**A worked example: setting the volume per atom of K2MoCl6 (Fm-3m) through the biaxial strain in the (111) plane**

Here the aim is to adjust the biaxial strain in the (111) plane until the volume per atom of K2MoCl6 (Fm-3m) comes within 0.040 Å³ of 25.772 Å³. Each run is a calculation with PBEsol in GPAW 26.7.0. It should be kept in mind that runs are possible at 0, +0.75, +1.5 and +2.25 % and at no other settings.

To begin with, we try 0 %, and the result is 25.259 Å³.

Our result is too low, and we use what is known to decide the next step. As stretching a crystal usually gives it more volume, the appropriate setting is +0.75 %. With it we obtain 25.510 Å³.

A linear estimate from the last two runs places the target near +1.53 %. The closest setting we can use is +1.5 %, and there the result is 25.770 Å³.

The value agrees with the target of 25.772 Å³ within the tolerance, which concludes the search after three runs.

All of the calculations described above are gathered below, listed in the order in which they were made.

| strain (%) | volume per atom (Å³) |
|---|---|
| 0 | 25.259 |
| 0.75 | 25.510 |
| 1.5 | 25.770 |